**Finding the strain along [001] under uniaxial stress that gives La3GdPt4Bi4 (P-43m) a set mean nearest-neighbour distance**

The task is to set the strain along [001] under uniaxial stress so that the mean nearest-neighbour distance of La3GdPt4Bi4 (P-43m) is 2.9839 Å, give or take 0.0007 Å. We use PBE calculations in the unnamed plane-wave code. Only the following settings are possible for the runs: -0.75, 0, +0.75 and +1.5 %.

We start at +1.5 %. The result is 2.9857 Å. It is known that stretching a crystal usually moves its atoms apart. The current value is too high, so the next setting was 0 %. This run gave 2.9790 Å.

From the last two runs, a straight line puts the target near +1.10 %. We use +0.75 %, which is nearest. This gives 2.9823 Å. The settings +0.75 % and +1.5 % are neighbours. The target of 2.9839 Å lies between their results. Neither result is within the tolerance. The closest one is +0.75 %, with 2.9823 Å. A straight line between the two results reaches the target at about +1.10 %.

The next table shows every run in the order it was done.

| strain (%) | mean nearest-neighbour distance (Å) |
|---|---|
| 1.5 | 2.9857 |
| 0 | 2.9790 |
| 0.75 | 2.9823 |